### Tuning the band gap of CsPbI3 (P4/mbm) by varying the biaxial strain in the (001) plane

For CsPbI3 (P4/mbm), which biaxial strain in the (001) plane gives a band gap of 1.444 eV, to within 0.020 eV? Calculations with r2SCAN, run in VASP 6.6.1, will tell us. Structural relaxation was done beforehand, with PBEsol. The set of available settings is limited to -4.5, -3, -1.5 and 0 %.

Starting at 0 %, we obtain 1.710 eV. At the extreme setting the value is too high. With no setting further out to try, the search has to continue on the opposite side, and -3 % is the next candidate. Its result is 1.445 eV. This result is close enough to the target, so no further runs are needed.